### Finding a crystal with a set band gap among crystals of space group I-4 that contain tellurium

To find a band gap of 1.56 eV, within 0.07 eV, among 13 crystals of space group I-4 that contain tellurium, we calculate the band gap of single candidates in turn, with HSE06 in VASP. The atomic positions and cell shapes come from an earlier relaxation with r2SCAN.

For every candidate the mean atomic mass is known beforehand, and we list it below.

| candidate | mean atomic mass (u) |
|---|---|
| TiAlAgTe4 | 99.02 |
| AlAgSnTe4 | 109.14 |
| CdCu2SnTe4 | 108.58 |
| In2CuAuTe4 | 125.07 |
| In2CuAgTe4 | 113.93 |
| ZrAlAgTe4 | 105.21 |
| CdAg2SiTe4 | 108.33 |
| InTlTeS4 | 82.15 |
| Al2CuAuTe4 | 103.11 |
| Al2CuAgTe4 | 91.97 |
| CuAgHgSnTe4 | 125.14 |
| AlAgSiTe4 | 96.19 |
| Hg5Te4Se | 159.23 |

For crystals of space group I-4 that contain tellurium, earlier results suggest that mean atomic mass and band gap mostly move in opposite directions. A candidate with a higher mean atomic mass is therefore likely to have a smaller band gap, and we choose accordingly.

First we calculate In2CuAgTe4 and find 0.93 eV. The result is below the target. We therefore try AlAgSiTe4, with a lower mean atomic mass of 96.19 u, and obtain 1.93 eV. A straight line through the last two results puts the target at a mean atomic mass of about 102.75 u. Among the crystals left, Al2CuAuTe4 comes nearest, with 103.11 u, and it gives 1.73 eV. A linear estimate from the last two results points to a mean atomic mass of about 108.99 u. Of those left, AlAgSnTe4 is nearest at 109.14 u. It gives 1.33 eV. The last two results, joined by a straight line, reach the target at a mean atomic mass of roughly 105.67 u. ZrAlAgTe4, with 105.21 u, is the nearest candidate left, and its result is 1.60 eV. This crystal meets the requirement, which completes the search.